This section describes a search: at which biaxial strain in the (110) plane does the strain normal to the plane of CdTe (rock salt) come to 1.64 %, within 0.20 %? The calculations were done with PBEsol, using VASP. Keep in mind that calculations can be run only at -1.5, -0.75, +0.75 and +1.5 %, so the answer has to be one of these settings.

The search begins at -0.75 %, with a result of 0.77 %.

The result so far is too low, and a crystal that is stretched in a plane usually gets thinner across it. On that basis the search continues with -1.5 %, which returns 1.55 %. That is close enough to the target of 1.64 %, and the search stops after two runs.